We want the pressure at which Al6AsP5 (P-4m2) has a change in volume per atom of -2.73 %. A tolerance of 0.20 % is allowed. The runs use GFN1-xTB in tblite 0.8.0. The setting is limited to a fixed set. It can take 1, 2, 3 and 4 GPa, and nothing in between.

We start at 3 GPa. The result is -3.84 %. This is too low. One run does not show which way to go. So a second run is made at 1 GPa. It gives -1.38 %. A straight line through the last two runs reaches the target at about 2.1 GPa. The nearest available setting is 2 GPa. It gives -2.65 %. The result lies within the tolerance, so the search is over.